### Strain along [0001] under uniaxial stress needed to reach a target mean nearest-neighbour distance in Zr2AlC (P6_3/mmc)

At which strain along [0001] under uniaxial stress does the mean nearest-neighbour distance of Zr2AlC (P6_3/mmc) reach 2.474 Å, within 0.001 Å? This is answered here by calculations with PBEsol in VASP. Keep in mind that runs exist only for -1, -0.5, 0, +0.5 and +1 %, so the answer must be one of these settings.

We begin at 0 %, where the calculation gives 2.468 Å. Because stretching a crystal usually moves its atoms apart, a result that is too low tells us which side to search on. The next run uses +0.5 % and gives 2.471 Å. Drawing a straight line through the last two points gives about +1.00 % for the target. The nearest setting we can use is +1 %. It gives 2.474 Å. That result is close enough to the target of 2.474 Å, and no further runs are needed.